Our question: which of 13 crystals that contain indium has a formation energy of -1.133 eV/atom, within 0.040 eV/atom? We calculate the formation energy for one candidate at a time, with LDA in CP2K.

The table below lists the mean atomic mass of each candidate. These values are already known.

```
candidate,structure,mean atomic mass (u)
ScInN2,I4_1/amd,47
In4Sb3As,P-4m2,112
InMoO4,Cmmm,46
In2SeS,P-6m2,85
InSb3Se6,R3m,95
In5AsP3N,R3m,76
AlGa2InSb4,Pm,96
YInCu2,Heusler,83
In2BiAs,I-42d,128
MgIn2S4,spinel,55
Ga4In2Sb5N,P3m1,94
Ga3InAs2N2,P3m1,63
Zr3Ti3In2C2,P-4m2,67
```

For crystals that contain indium, past results show a trend. When the mean atomic mass is higher, the formation energy is mostly higher as well. We let this guide the search.

1. Our first calculation is for In2BiAs. It gives -0.088 eV/atom.
2. Too high, so the next pick has a lower mean atomic mass. That is YInCu2, at 83 u, and it comes out at -0.398 eV/atom.
3. Above the target, so the next candidate should have a lower mean atomic mass. MgIn2S4, at 55 u, gives -0.940 eV/atom.
4. Since the value exceeds the target, the next candidate should have a lower mean atomic mass. This is ScInN2, at 47 u, which yields -1.156 eV/atom.

So this is the crystal that matches the target of -1.133 eV/atom. The search ends.